# Screening electron affinities of films that contain selenium

This entry looks for an electron affinity of 3.84 eV, to within 0.03 eV, among 8 films that contain selenium, calculating one candidate at a time with r2SCAN+D3(BJ) in VASP. Before these calculations, all crystal structures had been relaxed with r2SCAN.

From earlier runs, the band gap of each candidate is as follows.

| candidate | crystal structure | film | band gap (eV) |
|---|---|---|---|
| SnSeS(110) | Imma | 10.6 Å | 0.853 |
| Zn2TeSe(11-20) | P3m1 | 4.2 Å | 3.204 |
| BiSeI(010) | Pnma | 8.5 Å | 2.205 |
| Zn3TeSeS(100) | Imm2 | 8.1 Å | 2.014 |
| ZnHgSeS(11-20) | R3m | 8.1 Å | 1.549 |
| Mg3HgSe2S2(11-20) | P3m1 | 8.3 Å | 2.446 |
| MgHgSe2(11-20) | R3m | 8.6 Å | 1.753 |
| Cd3Se2S(100) | I-4m2 | 8.6 Å | 1.831 |

Previous data on films that contain selenium link a larger band gap to a smaller electron affinity in most cases, and that steers which candidate comes next.

For Zn2TeSe(11-20), the first candidate, the calculated electron affinity is 2.84 eV. The result lies below the target, so the search moves to a smaller band gap. BiSeI(010), at 2.205 eV, gives 3.92 eV. The two most recent results, joined by a straight line, point to a band gap of roughly 2.279 eV. Mg3HgSe2S2(11-20), with 2.446 eV, is the nearest remaining candidate, and its calculation gave 3.83 eV. Close enough to 3.84 eV. This crystal is the one, found after three runs.